Biaxial strain in the (001) plane needed for a given mean nearest-neighbour distance in Hf2SiSnO8 (I-4m2)

Runs with LDA in Quantum ESPRESSO 7.5 are used to find the biaxial strain in the (001) plane at which Hf2SiSnO8 (I-4m2) reaches a mean nearest-neighbour distance of 1.8401 Å. A deviation of up to 0.0007 Å is accepted. Runs are possible only at 0, +1, +2 and +3 %.

First run: at +2 %, the value is 1.8361 Å.

So far the result is too low. Since stretching a crystal usually moves its atoms apart, the next run uses +3 %. The result is 1.8401 Å.

The result lies within the tolerance. No further runs are needed.